## Selecting among crystals that contain selenium by minimum direct gap

This search covers 14 crystals that contain selenium. The target minimum direct gap is 1.838 eV, with a tolerance of 0.060 eV. One candidate at a time is calculated with PBE0, using PySCF. The geometries come from an earlier relaxation with PBE, a separate method. For every candidate, the mean atomic mass is known beforehand. The following table gives it.

```
candidate,structure,mean atomic mass (u)
GePb3Se4,P4/mmm,126.26
Pb2SeS,R-3m,131.36
Zn2SeS,P3m1,60.45
In2CdSe4,I-4,93.99
LiSbTeSe,P3m1,83.82
Cd2SeS,P3m1,83.96
PbSe,P6_3/mmc,143.09
Pb2TeSe,P3m1,155.24
ZnSe,zinc blende,72.18
ZnSe,wurtzite,72.18
ZnCdSeS,P3m1,72.21
CdSe,wurtzite,95.69
ZnHgSe2,P6_3mc,105.98
Cd2HgSeS2,P3m1,94.75
```

Earlier results for crystals that contain selenium help here. In them, mean atomic mass and minimum direct gap mostly move in opposite directions. The choice of candidate follows from this. The first candidate is GePb3Se4. Its minimum direct gap comes out at 1.100 eV. The value is too low. We therefore choose a crystal with a lower mean atomic mass. That crystal is In2CdSe4, with 93.99 u. It gives 2.304 eV. By a straight line through the last two results, the target lies near a mean atomic mass of 106.48 u. We take ZnHgSe2, whose mean atomic mass of 105.98 u is closest among those left. It gives 1.103 eV. The last two results define a straight line. That line reaches the target at a mean atomic mass of about 98.64 u. Of the candidates left, CdSe (wurtzite) is nearest (95.69 u). It yields 1.915 eV. This search did not find a suitable crystal. For the target of 1.838 eV, the wanted mean atomic mass should lie between 95.69 u and 105.98 u. This range follows from the results so far and from the rule used in the search. No candidate still to be tried falls in it. The closest result in four runs was 1.915 eV, found for CdSe (wurtzite).